**Finding the share of N replaced by P that gives BN (zinc blende) a chosen volume per atom**

Here the volume per atom of BN (zinc blende) should come out at 10.00 Å³, within 0.30 Å³. The unknown is the share of N replaced by P. We search for it with PBEsol runs in VASP 6.6.1. The available settings are 0, 25, 50, 75 and 100 %. No others can be run.

A first calculation at 100 % gives 11.55 Å³.

Starting at an extreme setting gave a value that was too high. Only one direction is now open. The next run uses 50 % and returns 8.61 Å³.

On a straight line through the last two results, the target lies at about 74 %. At 75 %, the nearest available setting, we get 10.03 Å³.

The result falls within the tolerance. No further runs are needed.